For KI (zinc blende), the question is which pressure gives a volume per atom of 59.69 Å³ within 0.40 Å³. It is answered with PBEsol calculations, run in the unnamed plane-wave code. The choice is limited to 0, 0.3, 0.7, 1.5, 3, 5, 7.5 and 10 GPa, since these are the only settings at which runs can be made.

The result of the first run, at 0 GPa, is 60.48 Å³.
It is known that pressure lowers the volume per atom. As the value obtained so far is too high, the search moves to 0.7 GPa, and the result there is 55.99 Å³.
The runs at 0 GPa and 0.7 GPa bracket the target. The next run, at 0.3 GPa, gives 58.27 Å³.
Since the results for 0 GPa and 0.3 GPa bracket 59.69 Å³ but neither is within the tolerance, no available setting meets the target. The closest result, 60.48 Å³, comes from 0 GPa. A linear estimate between the two puts the target at approximately 0.11 GPa.

The following table records each of these runs in sequence, from the first to the last.

| pressure (GPa) | volume per atom (Å³) |
|---|---|
| 0 | 60.48 |
| 0.7 | 55.99 |
| 0.3 | 58.27 |